For Au3Ge (Fm-3m), we search for the pressure that brings the Fermi velocity to 12.112 ×10⁵ m/s, allowing a deviation of 0.040 ×10⁵ m/s. All runs use PBEsol in GPAW. Only the following settings are available for runs: 0, 5, 10 and 15 GPa.

Starting at 0 GPa, we find 11.724 ×10⁵ m/s. An initial calculation at the limit of the range gave a value below the target. Only settings in one direction are therefore left, and 5 GPa follows with 12.132 ×10⁵ m/s. The value falls within the tolerance, so no further runs are needed. In all, the search took two runs. An interpolation between the runs places the exact value of 12.112 ×10⁵ m/s at about 4.75 GPa.